Task: among 14 crystals of space group I-42d, find one whose band gap is 0.9 eV, within 0.1 eV. The band gap comes from GLLB-SC calculations in GPAW 26.7.0, done one at a time. The structures were relaxed with a different method, HSE06, before these calculations.

The mean atomic mass is already known for every candidate:

```
candidate  mean atomic mass (u)
ZnGeP2                    49.99
GaCuS2                    49.35
GaAgTe2                  108.20
GaCuTe2                   97.12
Ga2SiSe                   61.63
CdGeP2                    61.75
SnS2                      60.94
AlAgS2                    49.74
MgSnAs2                   73.21
MgGeAs2                   61.69
CdSiAs2                   72.58
CdSiP2                    50.61
GeS2                      45.58
AlAgSe2                   73.20
```

Earlier results for crystals of space group I-42d show that those with a higher mean atomic mass mostly have a smaller band gap. This guides the choice of the next candidate.

For a start, CdGeP2 is taken. Its band gap is 1.6 eV. Since the value is too high, MgSnAs2 is chosen next for its higher mean atomic mass, 73.21 u. It gives 1.4 eV. The last two results, on a straight line, point to a mean atomic mass of about 101.86 u. Among those left, GaCuTe2 is closest with 97.12 u. Its result is 0.9 eV. This crystal meets the target, which ends the search after three runs.